Problem: at which pressure does the band gap of Y2CdSe4 (P3m1) reach 0.38 eV, within 0.01 eV? I answer this with PBEsol calculations in VASP. The settings available to me are 0, 0.5, 1 and 1.5 GPa, and nothing in between.

My first calculation is at 0 GPa, and the result is 0.41 eV.

Starting from the extreme setting gave a value that is too high, so I move inward to 1 GPa. The result is 0.35 eV.

From the last two points, a straight line gives roughly 0.50 GPa. The closest setting I can use is 0.5 GPa, and it gives 0.38 eV.

With this I have met the target of 0.38 eV after three runs.